**Matching a target band gap within crystals that contain gallium**

Among 14 crystals that contain gallium, we look for a band gap of 0.9 eV within 0.1 eV, running TASK calculations in GPAW 26.7.0 for one candidate at a time. All structures have already been relaxed with PBEsol, and we use them as they are.

The table below lists the mean atomic mass of each candidate, which is already known.

| candidate | mean atomic mass (u) |
|---|---|
| AlGa5N6 (P3m1) | 38.30 |
| Ga2Cu2Te3S (C2) | 85.17 |
| GaP (wurtzite) | 50.35 |
| GaBAs2 (R3m) | 57.59 |
| Ga2SbAs (P3m1) | 84.03 |
| AlGaAsP (Pmm2) | 50.65 |
| GaInAs2 (P-4m2) | 83.60 |
| Ga2CdS4 (I-4) | 54.30 |
| AlGa2InP4 (I-42m) | 50.64 |
| ScAlGaInO6 (Cm) | 35.25 |
| GaN (zinc blende) | 41.87 |
| GaAlP2 (R3m) | 39.66 |
| GaInAsP (Pmm2) | 72.61 |
| Al2GaAs3 (I-4m2) | 58.08 |

Earlier results for crystals that contain gallium show that those with a higher mean atomic mass mostly have a smaller band gap, and this guides the choice. The search begins with GaAlP2. Its band gap is 2.4 eV. The last value lies above the target, so the next candidate needs a higher mean atomic mass. We choose Al2GaAs3 (58.08 u), which gives 2.4 eV. The result is too high, so we move to a crystal with a higher mean atomic mass: GaInAs2, with 83.60 u. It gives 0.9 eV. This is the crystal in question, and the search ends after three runs.